This study searches 13 crystals that contain arsenic for an effective electron mass of 0.28 mₑ within 0.05 mₑ. Each candidate is evaluated in turn with optB88-vdW as implemented in CP2K. For each candidate, the minimum direct gap is already available from earlier calculations and is reported below.

| candidate | structure | minimum direct gap (eV) |
|---|---|---|
| LuPbAsI2 | P-6m2 | 0.9 |
| ScInAsCl | R3m | 1.6 |
| Al2SbAs | R3m | 0.4 |
| AlInAsCl | R3m | 1.5 |
| BAs | zinc blende | 3.4 |
| AlGa2As2P | I-4m2 | 0.9 |
| AsCl5 | P2_1/c | 1.1 |
| GaAlAs2 | P-4m2 | 0.8 |
| Al4As3P | P-43m | 1.6 |
| ScZnAsSe | R3m | 1.6 |
| Al3BAs2P2 | P3m1 | 0.6 |
| Al6GaAs6P | R3m | 1.3 |
| AlInAsP | P3m1 | 0.5 |

The choice of candidates is guided by the observation, from earlier results for crystals that contain arsenic, that a larger minimum direct gap tends to coincide with a larger effective electron mass. ScZnAsSe is calculated first and gives 0.18 mₑ. Since the result lies below the target, the next candidate should have a larger minimum direct gap. The choice is BAs (3.4 eV), giving 0.31 mₑ. Agreement with 0.28 mₑ is achieved within the tolerance, identifying this crystal as the one sought.